# Finding the right density among crystals that contain nitrogen

Goal: find which of 16 crystals that contain nitrogen has a density of 5.511 g/cm³, within 0.200 g/cm³. We calculate the density one candidate at a time with PET-OMAD-S in UPET 0.3.1.

For guidance, the mean atomic mass of each candidate, already known:

| candidate | mean atomic mass (u) |
|---|---|
| Y2Sc3GaN6 (R3) | 39 |
| Zr2Nb3C2N3 (Cm) | 53 |
| Zr4P3N (Pm-3m) | 59 |
| HfTiNb2C2N2 (P3m1) | 58 |
| Y4HfN5 (I4/m) | 60 |
| ZrZnN2 (P3m1) | 46 |
| AlIn2N3 (P3m1) | 50 |
| ScN (WC type) | 29 |
| SiGeSn4N8 (Pm) | 49 |
| CdCN2 (I-42d) | 38 |
| CaMg2SbN (P4/mmm) | 45 |
| HfTiTaN3 (P-3m1) | 75 |
| Al3Ga3As2N4 (Amm2) | 41 |
| B3AsN2 (P3m1) | 23 |
| Sc2SN (P4/mmm) | 34 |
| Nb2CN (Imma) | 53 |

Earlier results for crystals that contain nitrogen show that those with a higher mean atomic mass mostly have a higher density, which helps pick the next candidate.

Starting with Zr4P3N: 5.934 g/cm³.

The last result is above the target, so the search moves to a lower mean atomic mass. HfTiNb2C2N2, with 58 u, gives 9.004 g/cm³.

The result for HfTiNb2C2N2 goes against the guide, so there is more at play than mean atomic mass. We keep going. Since the value exceeds the target, the next candidate is CdCN2, whose mean atomic mass is lower at 38 u. Its result is 3.822 g/cm³.

Going by a linear estimate, the target sits at a mean atomic mass of about 45 u. We ran CaMg2SbN (45 u), the closest left, and got 4.082 g/cm³.

Below target. Next is Zr2Nb3C2N3, with a higher mean atomic mass (53 u). Result: 7.751 g/cm³.

Linear estimate: a mean atomic mass of about 48 u. The nearest remaining candidate is SiGeSn4N8 at 49 u, which gives 5.530 g/cm³.

That settles it: this is the crystal we were looking for.